**Searching crystals of three elements for a chosen maximum atomic spin moment**

This example searches 9 crystals of three elements for a maximum atomic spin moment of 6.65 μB, within 0.20 μB. Using VASP 6.6.1 with PBE+U, we calculate the candidates one by one.

Each candidate's volume per atom has been calculated before, and the values are summarised below.

```
candidate,structure,volume per atom (Å³)
V4Sb2O11,C2/m,12.17
EuAlCo,Pnma,19.72
CaV2O5,Pmmn,13.22
RbNi2F6,C2/c,15.06
Zr2NiO5,Cmcm,13.65
Gd4AlCo,F-43m,25.62
Eu3Fe2O5,C2/m,14.89
V6AgO15,Cm,12.63
Mn3SiO5,C2/m,11.96
```

Since earlier results for crystals of three elements show that a larger volume per atom mostly goes with a larger maximum atomic spin moment, we can use the volume per atom to guide the choice.

First we calculate Mn3SiO5 and obtain 4.63 μB. That is too low, so the next candidate should have a larger volume per atom: Eu3Fe2O5, at 14.89 Å³. It gives 6.71 μB. This crystal therefore meets the target, and the search stops after two runs.